Search among crystals that contain sulfur for a specified density

A density of 7.34 g/cm³, to within 0.20 g/cm³, is sought among 13 crystals that contain sulfur. One candidate at a time is calculated with PBE+rVV10L in VASP. The mean atomic mass of each candidate is already known and is listed below.

```
candidate          mean atomic mass (u)
PtSnS4 (P3m1)                        74
TiSn2S6 (P-3m1)                      53
BaSrZr2S6 (P-6m2)                    60
Sn2SeS (Pmm2)                        87
SnPb4SeS4 (R3m)                     115
Ti2SeS3 (P3m1)                       45
MoSeS (R3m)                          69
Li2TiCu2S4 (Cm)                      35
ReWS4 (P-6m2)                        83
WS2 (P6_3/mmc)                       83
Zn6Te3SeS2 (P31m)                    77
TaS2 (P6_3/mmc)                      82
SnS2 (P6_3/mmc)                      61
```

Earlier results for crystals that contain sulfur show that a higher mean atomic mass mostly goes with a higher density. This is used to guide the choice of candidates.

1. The search is begun with Li2TiCu2S4, for which 3.17 g/cm³ is obtained.
2. Since the result is too low, a higher mean atomic mass is required. The candidate Sn2SeS (87 u) gives 5.54 g/cm³.
3. Too low a value calls for a higher mean atomic mass, and SnPb4SeS4, with 115 u, is calculated next, yielding 7.22 g/cm³.

The search is ended here, since this crystal is the one sought. It was found after three runs.